Screening crystals of two elements for a target shear modulus

This entry searches 11 crystals of two elements for a shear modulus of 45 GPa within 5 GPa, calculating one candidate at a time by WC in SIESTA 5.4.2.

Earlier calculations give the following values of volume per atom for the candidates.

| candidate | volume per atom (Å³) |
|---|---|
| SnO2 (P4_2/mnm) | 12.443 |
| CdS (wurtzite) | 24.482 |
| HfN (WC type) | 11.775 |
| BeO (zinc blende) | 6.931 |
| PbTe (rock salt) | 33.837 |
| GaP (zinc blende) | 20.513 |
| Si3Sn (P-4m2) | 23.624 |
| LaCu2 (P6/mmm) | 19.949 |
| CdTe (zinc blende) | 34.403 |
| FeSi (CsCl type) | 10.312 |
| ZrAs (P6_3/mmc) | 20.082 |

I choose candidates with the help of earlier results for crystals of two elements: in these, the volume per atom and the shear modulus mostly move in opposite directions, so a larger volume per atom points to a lower shear modulus.

A first calculation, for FeSi, gives a shear modulus of 123 GPa. The value exceeds the target. Next comes Si3Sn, with a larger volume per atom of 23.624 Å³, and it gives 46 GPa. So this is the crystal the search was meant to find.